## Identification of a crystal of prescribed ionisation energy among sheets that contain tellurium

Calculations with PBEsol+D3 in SIESTA were performed for one candidate at a time, in order to identify among 9 sheets that contain tellurium one whose ionisation energy is 4.819 eV, within 0.020 eV. Relaxation of the crystal structures had been carried out with PBE+D3(BJ) before these calculations. For each candidate, the band gap is known from previous calculations and is shown in the table below.

```
candidate             form  band gap (eV)
BiSb3Te6      single layer            0.8
BiSb3Te4Se2   single layer            0.7
GaTe              3 layers            0.7
BiSbTe3           2 layers            0.5
In2Te5            2 layers            0.9
BiSb5Te6Se3       2 layers            0.4
Bi2Sb2Te3Se3  single layer            0.7
BiSbTeSe2     single layer            0.9
As2Te3            4 layers            0.4
```

Earlier results for sheets that contain tellurium show that those with a larger band gap mostly have a higher ionisation energy. This relation was used to guide the choice of candidates. The search was begun with In2Te5, for which 4.875 eV was obtained. This result is too high, so a candidate with a smaller band gap was taken next: BiSb3Te6, with a band gap of 0.8 eV. It gave 5.046 eV. For BiSb3Te6, the value departed from the target, showing that the band gap is not all that matters. The search went on. A crystal with a smaller band gap was needed after this high value, and BiSb3Te4Se2, at 0.7 eV, was calculated, giving 5.088 eV. The result for BiSb3Te4Se2 moved away from the target, contrary to the rule of thumb, so the band gap does not alone determine the outcome. The search was continued. A crystal with a smaller band gap was needed after this high value, and BiSbTe3, at 0.5 eV, was calculated, giving 4.834 eV. Since the result corresponds to the target of 4.819 eV, this crystal was taken as the one sought.